**Which of the crystals that contain strontium has the wanted formation energy**

Of 11 crystals that contain strontium, I want the one whose formation energy is -0.787 eV/atom, within 0.100 eV/atom. Calculations with PBE in GPAW are done for one candidate at a time. Earlier calculations provide the mean nearest-neighbour distance for all candidates, listed here.

```
candidate      structure  mean nearest-neighbour distance (Å)
Sr2Y2P2C           P-6m2                                2.761
Sr2CoIrO6           I4/m                                2.100
SrCaTeS              R3m                                3.038
Sr4ZrHfTi2O12     I4/mmm                                2.165
Ba3SrBi2            Immm                                3.621
Sr2LaNbO6         P4/mmm                                2.266
BaSr4Al9            R-3m                                2.995
Sr2Ge2As3Cl3          Cm                                2.706
Sr2HgP2             Ibam                                2.870
SrZrO3            I4/mcm                                2.206
Sr2ZnP2             Ibam                                2.737
```

For crystals that contain strontium, those whose mean nearest-neighbour distance is larger have mostly had a formation energy that is higher as well, according to earlier results. That guides which candidate comes next.

1. Sr2CoIrO6 is calculated first and gives -1.670 eV/atom.
2. Too low, so I pick Sr2LaNbO6, whose mean nearest-neighbour distance is larger at 2.266 Å. Its result is -2.680 eV/atom.
3. Sr2LaNbO6 does not follow the rule of thumb: its result moved away from the target. So mean nearest-neighbour distance is not the whole story. The search goes on. Since the value is too low, a larger mean nearest-neighbour distance is needed. SrCaTeS has 3.038 Å and gives -1.876 eV/atom.
4. That is too low, so the next candidate should have a larger mean nearest-neighbour distance: Ba3SrBi2, with 3.621 Å. It gives -0.797 eV/atom.

This is the crystal that was looked for, so the search ends here.